# Search of crystals that contain hafnium by density

Among 12 crystals that contain hafnium, which one has a density of 4.812 g/cm³, within 0.200 g/cm³? Calculations with PET-OMAD-S in UPET check one candidate at a time.

The table below gives the known mean atomic mass of each candidate.

```
candidate	structure	mean atomic mass (u)
HfSiO	P4/nmm	74.2
HfAg2MoO6	R-3	58.6
ZrHf	P-3m1	134.9
HfTaVC3	P3m1	74.4
ZrHfTiRuN4	P2/m	59.3
Hf4C3N	R-3m	95.5
HfSi4GeN8	Pm	34.0
HfSi2C3	Imm2	45.1
HfSnPb2O6	P4/mmm	80.8
HfSnSe4	I4_1/a	102.2
HfTaVN3	P3m1	75.4
HfTiB2	R-3m	62.0
```

We choose by mean atomic mass. For crystals that contain hafnium, a higher mean atomic mass has mostly gone with a higher density.

We begin with HfAg2MoO6 and get 8.146 g/cm³. The value is too high. A lower mean atomic mass should help, so we try HfSi4GeN8 (34.0 u). It gives 4.785 g/cm³. The result meets 4.812 g/cm³. This is the crystal we sought, found after two runs.